### In search of the right biaxial strain in the (0001) plane: the minimum direct gap of Al2GaAs3 (P3m1)

The aim here is to find the biaxial strain in the (0001) plane at which Al2GaAs3 (P3m1) attains a minimum direct gap of 2.205 eV, to within 0.030 eV. The answer comes from calculations with HSE06, run in VASP 6.6.1. The crystal structures used here had previously been relaxed with PBEsol. Calculations are available only at the following settings: -2.4, -1.2, 0, +1.2 and +2.4 %.

An initial run is made at 0 %, and it gives 1.989 eV. This is too low, and a single run does not show which way to go, so a second run is made at +2.4 %. It gives 1.425 eV. On a linear estimate from the last two runs, the target lies near -0.9 %. The nearest setting on offer is -1.2 %, with a result of 2.112 eV. Since the value is approaching the target but has not reached it, the following run is at -2.4 %. It returns 2.193 eV. The result falls within the tolerance, which concludes the search.

The following table summarises each of these runs in turn, from the first to the last.

| strain (%) | minimum direct gap (eV) |
|---|---|
| 0 | 1.989 |
| 2.4 | 1.425 |
| -1.2 | 2.112 |
| -2.4 | 2.193 |